At what biaxial strain in the (100) plane does GaInTe2 (I222) have a density of 5.930 g/cm³, within 0.010 g/cm³? PET-OMat-S runs in UPET are used to find out. Runs are possible only at -1, 0, +1 and +2 %.

Run one: 0 %, giving 5.835 g/cm³.

The value so far is too low. Since stretching a crystal usually lowers its density, the next setting is -1 %. It gives 5.925 g/cm³. Close enough to 5.930 g/cm³. The search stops after two runs.